# Biaxial strain in the (0001) plane required for a specified volume per atom in Ga3InTe4 (P3m1)

Target: a volume per atom of 30.828 Å³ for Ga3InTe4 (P3m1), tolerance 0.080 Å³. Variable: biaxial strain in the (0001) plane. Calculations: LDA in SIESTA 5.4.2. The set of permitted settings is -2, -1, 0, +1 and +2 %. Runs outside this set are not possible.

Run 1 at 0 %: 30.432 Å³. Status: too low. Because stretching a crystal usually gives it more volume, the search moves to +1 %, which yields 30.832 Å³. This meets the target. Final setting: +1 %. Final value: 30.832 Å³. Runs used: two runs. Interpolating between the runs places the exact value of 30.828 Å³ near +0.99 %.